Which of 11 crystals that contain rubidium comes to a band gap of 2.6 eV, give or take 0.2 eV? To find out, HSE06@PBE calculations in GPAW are run for one candidate at a time. The geometries are taken from an earlier relaxation carried out with PBE.

The mean atomic mass of every candidate is already known and is listed below.

| candidate | structure | mean atomic mass (u) |
|---|---|---|
| CsRbLi4Cl6 | C2/m | 38.24 |
| Rb2TeCl6 | Fm-3m | 56.80 |
| RbAu3O2 | P-3m1 | 118.06 |
| RbAsF6 | R-3 | 34.30 |
| RbK3Cl2F2 | Pm | 38.96 |
| Rb2Sn4Br5Cl5 | Cm | 76.41 |
| Rb3BiSbCl9 | P3m1 | 64.73 |
| CsRbICl | P4mm | 95.18 |
| CsRbMg2F6 | P-6m2 | 38.10 |
| Cs3RbCl4 | I4/mmm | 78.25 |
| CsRbI2 | R-3m | 118.04 |

Earlier results for crystals that contain rubidium show that those with a higher mean atomic mass mostly have a smaller band gap, and this guides the choice of candidates.

Starting with RbAsF6, the calculation gives 7.6 eV. As the result is too high, the search moves to a higher mean atomic mass and takes CsRbI2 (118.04 u), which comes out at 4.7 eV. That is too high, so a crystal with a higher mean atomic mass is chosen next: RbAu3O2, whose mean atomic mass is 118.06 u. It gives 2.7 eV. The result lies within the allowed deviation from the target, and this crystal ends the search.